Calculations with rev-vdW-DF2 in VASP 6.6.1 were used to find the biaxial strain in the (010) plane that brings the volume per atom of BN (Fmm2) to 9.054 Å³ within 0.020 Å³. Calculations are available only at -1, -0.5, 0, +0.5 and +1 %.

A first run was made at 0 %. It gives 8.948 Å³.

The value obtained so far is too low, and stretching a crystal usually gives it more volume. The search therefore moved to +0.5 %, where the result is 9.041 Å³. The deviation from the target of 9.054 Å³ is within the tolerance, and the search ends after two runs.